Using PBEsol+D3 in SIESTA, we look for the biaxial strain in its plane at which the electron affinity of GeSnI4 (single layer) comes to 3.91 eV, with a tolerance of 0.02 eV. Before these calculations, we relax the crystal structures with PBE. The calculations are possible at -1.5, -0.75, 0, +0.75 and +1.5 % and at no other setting.

The search starts at 0 %, where the result is 3.83 eV.

The result falls short of the target. To find the direction, we need a second run, and at +0.75 % it gives 3.91 eV. This lies within the tolerance of the target, so the search ends after two runs.